Search for the biaxial strain in the (001) plane that yields a specified volume per atom in CeAlSn (I4_1md)

Runs at different values of the biaxial strain in the (001) plane were performed with PET-OMat-S in UPET in order to bring the volume per atom of CeAlSn (I4_1md) to 25.916 Å³, within 0.030 Å³. The set of settings for which runs are possible is limited to -2.4, -1.6, -0.8 and 0 %.

A first run at −1.6 % gives 25.549 Å³.

The last value was found to be too low. This points to the side of −0.8 %, because stretching a crystal usually gives it more volume, and a value of 25.724 Å³ was obtained with that setting.

The last two runs define a straight line that meets the target near +0.08 %. The closest setting that can be used is 0 %, which gives 25.934 Å³.

This is within the tolerance of the target, 25.916 Å³, and the search was ended after three runs.